We have 9 crystals of space group Immm that contain carbon and want one with a lattice parameter c of 9.45 Å, within 0.03 Å. The lattice parameter c is calculated for one candidate at a time, with PBEsol using SIESTA 5.4.2. The mean atomic mass is already known for every candidate and is listed in the table below.

| candidate | mean atomic mass (u) |
|---|---|
| Ti2VC3 | 30 |
| HfTi2C3 | 52 |
| Zr2NbCN2 | 53 |
| Cr3CN2 | 33 |
| Hf3CN2 | 96 |
| Zr2HfCN2 | 67 |
| Zr2VCN2 | 46 |
| Ti3CN2 | 31 |
| TaNb2C3 | 67 |

Earlier results for crystals of space group Immm that contain carbon show that those with a higher mean atomic mass mostly have a larger lattice parameter c, and this guides the choice of candidates.

First we calculate Zr2NbCN2 and obtain 9.66 Å. This is above the target. A lower mean atomic mass should help. Zr2VCN2 has a mean atomic mass of 46 u, and its result is 9.48 Å. This crystal therefore meets the target, and the search stops after two runs.